On locating a prescribed minimum optical phonon frequency among crystals of the Cu3Au type

A minimum optical phonon frequency of 202.3 cm⁻¹, within 6.0 cm⁻¹, is to be found among 10 crystals of the Cu3Au type. Calculations with PET-OMat-S in UPET 0.3.1 are carried out for one candidate at a time. From earlier calculations, the mean nearest-neighbour distance is known for each of the candidates. The table below gives these values.

```
candidate,mean nearest-neighbour distance (Å)
TiPd3,2.774
Ni3Sb,2.632
La3In,3.588
TiPt3,2.790
TiNi3,2.546
CdAu3,2.970
ScPd3,2.833
CoNi3,2.480
TiRh3,2.720
Li3Cu,2.771
```

Earlier results for crystals of the Cu3Au type show that those with a larger mean nearest-neighbour distance mostly have a lower minimum optical phonon frequency. This is used to guide the choice of candidates. The first candidate is TiPt3, for which a minimum optical phonon frequency of 101.0 cm⁻¹ is obtained. A crystal with a smaller mean nearest-neighbour distance is needed because the last value is too low. The choice falls on CoNi3 (mean nearest-neighbour distance 2.480 Å), which gives 202.3 cm⁻¹. The result lies within the tolerance of the target, so this is the crystal that was looked for, and the search is concluded after two runs.